We look for a maximum zone-centre phonon frequency without LO shift of 1253.8 cm⁻¹, within 10.0 cm⁻¹, among 12 crystals of space group P4/nmm that contain nitrogen. Each candidate gets its own MACE-MPA-0 calculation in MACE.

The table lists the mean atomic mass of each candidate, which is already known:

```
candidate  mean atomic mass (u)
SrGeN2                     47.1
MoSbN                      77.2
TaMoN                      97.0
CrSbN                      62.6
AlNiBN                     27.6
CrMoN                      54.0
HfGeN2                     69.8
HfMoN2                     75.6
YAlN2                      36.0
ZrHfN2                     74.4
TiVN                       37.6
CrWN                       83.3
```

Among crystals of space group P4/nmm that contain nitrogen, those with a higher mean atomic mass mostly have a lower maximum zone-centre phonon frequency without LO shift. We use this trend to choose the next candidate. The first candidate is SrGeN2. Its maximum zone-centre phonon frequency without LO shift comes out at 668.8 cm⁻¹. This is too low. The next candidate should have a lower mean atomic mass. YAlN2, at 36.0 u, gives 797.0 cm⁻¹. Since the result is too low, the next choice is AlNiBN, with a lower mean atomic mass of 27.6 u. The calculation gives 1258.7 cm⁻¹. This is within the tolerance. The search is complete.